### Finding a wanted shear modulus among crystals of space group Fm-3m

I used MACE-MPA-0 in MACE to find which of 11 crystals of space group Fm-3m reaches a shear modulus of 92.6 GPa. The tolerance was 4.0 GPa, and each run covered one candidate. I looked up the mean nearest-neighbour distance for each candidate in earlier calculations. The table below lists them.

| candidate | mean nearest-neighbour distance (Å) |
|---|---|
| BaCaRu2O6 | 2.1671 |
| Sr2HfGeO6 | 2.1121 |
| AlFe6SnC2 | 2.0652 |
| Cs2PtI6 | 3.0416 |
| La2TiCuO6 | 2.1131 |
| Ti6AlSnC2 | 2.2658 |
| NaYZr2O6 | 2.2412 |
| Mg7Mn | 3.1193 |
| NaLaTi2O6 | 2.1136 |
| LuAl2BiO6 | 2.0252 |
| FeRuPb2O6 | 2.1420 |

For crystals of space group Fm-3m, earlier results link the two properties in opposite directions. Those with a larger mean nearest-neighbour distance mostly have a lower shear modulus. I picked candidates on that basis.

I started with La2TiCuO6, which gives 50.5 GPa. That is too low. So the next candidate has a smaller mean nearest-neighbour distance: LuAl2BiO6, at 2.0252 Å. It gives 122.5 GPa. A straight line through the last two results puts the target at a mean nearest-neighbour distance of about 2.0617 Å. AlFe6SnC2 comes nearest among those left, at 2.0652 Å. It gives 109.4 GPa. Too high, so I picked Sr2HfGeO6, whose mean nearest-neighbour distance is larger at 2.1121 Å. Its result is 100.0 GPa. The short answer is that the search found nothing. In total it took four runs. Based on what we computed and on the search rule, the mean nearest-neighbour distance we need lies between 2.1121 Å and 2.1131 Å. I went through the candidates we had not tried yet. None of them has a mean nearest-neighbour distance in that range. The best we got was 100.0 GPa, for Sr2HfGeO6.